Which of 13 crystals that contain boron has a minimum direct gap of 2.1 eV, within 0.2 eV? The minimum direct gap is calculated with G0W0@PBEsol in VASP 6.6.1, one candidate at a time. Before these calculations, the structures were relaxed with a different method, PBE.

For each candidate, the mean atomic mass is known in advance. It is listed here.

| candidate | mean atomic mass (u) |
|---|---|
| Ga2InB3N6 (P3m1) | 31 |
| ScBN2 (P3m1) | 21 |
| Al3BN4 (P3m1) | 18 |
| InB3N4 (P-6m2) | 25 |
| AlB2N3 (Imm2) | 15 |
| GaInBN3 (P3m1) | 40 |
| AlBP2 (P3m1) | 25 |
| NaBF4 (Cmcm) | 18 |
| B2SbAs (P3m1) | 55 |
| GaB2As3 (Imm2) | 53 |
| InBN2 (P3m1) | 38 |
| B4P3N (P-43m) | 19 |
| Al2InBN4 (P3m1) | 29 |

We can be guided by a trend seen before in crystals that contain boron: those with a higher mean atomic mass mostly have a smaller minimum direct gap.

For the first candidate, Ga2InB3N6, we obtain a minimum direct gap of 1.4 eV. The result is below the target. The next candidate should have a lower mean atomic mass, so we take Al2InBN4 (29 u) and obtain 2.1 eV. We have found the crystal we were looking for, which ends the search.